### Search among crystals that contain iron for a target density

This section records a search among 11 crystals that contain iron for one with a density of 5.14 g/cm³, within 0.20 g/cm³. Each candidate was calculated in turn with PBEsol in Quantum ESPRESSO. The table below gives the known mean atomic mass of every candidate.

| candidate | mean atomic mass (u) |
|---|---|
| InFeAgPd (F-43m) | 96 |
| Li2FeCoO4 (C2/m) | 24 |
| Sr2FeMoSe6 (Fm-3m) | 80 |
| BaSrFe4P4 (Cmmm) | 57 |
| KLaTaFeO6 (F-43m) | 51 |
| Sr2VFeO6 (P4/mmm) | 38 |
| FeNi4CuS8 (F-43m) | 44 |
| CaFeSi2O6 (C2/c) | 25 |
| Fe2Co3Pd (P3m1) | 66 |
| FeNiW4B4 (C2/m) | 89 |
| FeTe2 (Pa-3) | 104 |

For crystals that contain iron, earlier results indicate that a higher mean atomic mass mostly goes with a higher density, and I chose the candidates with this in mind. The first candidate is FeNiW4B4, and its density comes out as 14.63 g/cm³. Too high, so I looked for a lower mean atomic mass and took Li2FeCoO4 (24 u). The result is 5.04 g/cm³. This crystal is the one I was looking for.